At which shear strain between [0001] and [11-20] does MoC (WC type) have a mean nearest-neighbour distance of 2.1356 Å, within 0.0020 Å? To find out, we run HISS calculations in the unnamed code at several settings. Here the available settings are 0, +1.8, +3.6 and +5.4 %, and results exist for no others.

We begin at 0 % and obtain 2.1694 Å.

We started at one end of the available settings, and the value there is too high. Only the settings on the opposite side can help, so the next run uses +3.6 % and yields 2.1370 Å.

That is close enough to the target, and the search is complete after two runs.